Worked exercise: finding the strain along [001] under uniaxial stress that gives Si3Ge3N8 (Pm) a chosen transverse strain

Problem: at which strain along [001] under uniaxial stress does the transverse strain of Si3Ge3N8 (Pm) reach 0.24 %, within 0.03 %? We answer this with calculations using MACE-MPA-0 in MACE 0.3.16. Runs are possible only at the settings -1, -0.5, +0.5 and +1 %.

Step 1: run at −1 %. The value is 0.30 %. We have a value that is too high. It is known that a crystal that is stretched in one direction usually shrinks across it. That points the search toward +0.5 %. With +0.5 % we obtain −0.14 %. The results at −1 % and +0.5 % bracket the target. The next run is at −0.5 %, between the two. This gives 0.15 %. The results for −1 % and −0.5 % lie on either side of 0.24 %. These two settings are neighbours. Neither is within the tolerance. We therefore keep −1 %, whose result is 0.30 %. The target would be reached at about −0.80 % on a straight line between them.

The table below lists all runs described above. They appear in the order in which they were made.

```
strain (%),transverse strain (%)
-1,0.30
0.5,-0.14
-0.5,0.15
```